This search goes through 16 films with (001) faces to find an electron affinity of 3.620 eV within 0.100 eV. The calculations use PBEsol in GPAW, one candidate at a time.

Earlier calculations provide the band gap for every candidate. The following table collects these values.

| candidate | crystal structure | film | band gap (eV) |
|---|---|---|---|
| WPbO4(001) | I4_1/a | 11.9 Å | 2.9 |
| Sn(001) | diamond | 13.1 Å, H-capped | 0.3 |
| AgCl(001) | rock salt | 8.2 Å | 0.9 |
| RbCl(001) | rock salt | 16.3 Å | 4.8 |
| Ge2Sn(001) | C2/m | 16.2 Å, H-capped | 0.2 |
| TaNO(001) | P2_1/c | 5.1 Å | 1.9 |
| KVSe2(001) | C2/c | 5.2 Å | 0.2 |
| CdSnO3(001) | C2/m | 21.1 Å | 0.9 |
| KClO4(001) | Pnma | 10.9 Å | 5.7 |
| Cd2P3I(001) | C2/c | 3.7 Å | 1.2 |
| SrPbF4(001) | – | 8 Å, Sr at the surface | 4.4 |
| Ta2ZnO6(001) | C2 | 5.8 Å | 3.8 |
| Na2S(001) | Pnma | 8.3 Å | 1.9 |
| ZrO2(001) | P4_2/mnm | 8.1 Å | 3.0 |
| NbInO4(001) | P2/c | 7.7 Å | 2.6 |
| TiGeO4(001) | I4_1/a | 5.1 Å | 2.9 |

Earlier results are available for films with (001) faces. They show that the electron affinity mostly falls as the band gap rises, so a larger band gap points to a smaller electron affinity. This guides the selection.

Starting with Sn(001), the result is 4.341 eV.

This result is too high, so the next candidate should have a larger band gap. It is Cd2P3I(001), with a band gap of 1.2 eV, and gives 3.686 eV.

This crystal meets the target within the tolerance. The search is complete.